This section determines the share of N replaced by P at which the Young's modulus of BN (zinc blende) reaches 300 GPa, within 20 GPa, using PET-OMAD-S calculations in UPET 0.3.1. Calculations are available only at the settings 0, 25, 50, 75 and 100 %.

The search begins at 50 %, where the result is 444 GPa.

This value is too high, and a single run does not show which direction to take, so a second run is made at 25 %. It gives 558 GPa.

A linear estimate from the last two results places the target near 82 %. The closest setting available, 75 %, yields 412 GPa.

The value moved toward the target without reaching it, and the search continues further at 100 %, which gives 313 GPa.

The result therefore matches the target of 300 GPa within the tolerance, and no further runs are needed.